The goal is the biaxial strain in the plane normal to [001] at which Mn3Rh (Cu3Au type) has a shortest interatomic distance of 2.457 Å, to within 0.010 Å. Each run uses PBEsol in the unnamed code. Calculations can be done for -3.44, -1.15, -0.94 and 0 % and for no other setting.

A first calculation at -1.15 % gives 2.484 Å.
The value so far is too high. Since stretching a crystal usually moves its atoms apart, the next setting is -3.44 %. It gives 2.426 Å.
Between -3.44 % and -1.15 % there is no further setting to try. Their results enclose 2.457 Å but lie outside the tolerance. -1.15 % comes closest, with 2.484 Å. Interpolating gives roughly -2.22 %.